This search covers 8 crystals of space group P4_2/mnm. The aim is a band gap of 2.558 eV, within 0.080 eV, calculated with PBEsol in FLEUR, one crystal after another. Before these calculations, another method, HSE06, relaxes the crystal structures.

We already have the mean atomic mass of each candidate, listed here:

| candidate | mean atomic mass (u) |
|---|---|
| GaN | 41.87 |
| ScN | 29.48 |
| BeS | 20.54 |
| MgSe | 51.64 |
| AlN | 20.49 |
| BeO | 12.51 |
| CdS | 72.23 |
| MgTe | 75.95 |

The choice follows a trend from earlier results: in crystals of space group P4_2/mnm, the mean atomic mass and band gap mostly move in opposite directions, so a higher mean atomic mass points to a smaller band gap. MgTe goes first, with a band gap of 2.317 eV. The result lies below the target. Next is CdS, whose mean atomic mass is lower (72.23 u), and it yields 1.119 eV. The value for CdS drifts away from the target. The mean atomic mass guides the search only in part, and we proceed. Since the value is too low, we try MgSe, which has a lower mean atomic mass (51.64 u). Result: 2.503 eV. This is the crystal we want, and the search ends.